The goal is a density of 7.26 g/cm³ for Ni7PdSi4Ge4 (Pm), with a tolerance of 0.01 g/cm³. We vary the biaxial strain in the (001) plane and calculate each case with r2SCAN in the unnamed plane-wave code. The available settings are limited to 0, +0.75, +1.5 and +2.25 %. Other settings cannot be computed.

Our first run is at 0 %. It yields 7.36 g/cm³. Here the result is too high. Since stretching a crystal usually lowers its density, we can tell where to look rather than guess. The next run uses +1.5 %, and it yields 7.26 g/cm³. This meets the target of 7.26 g/cm³ within the tolerance. The search took two runs.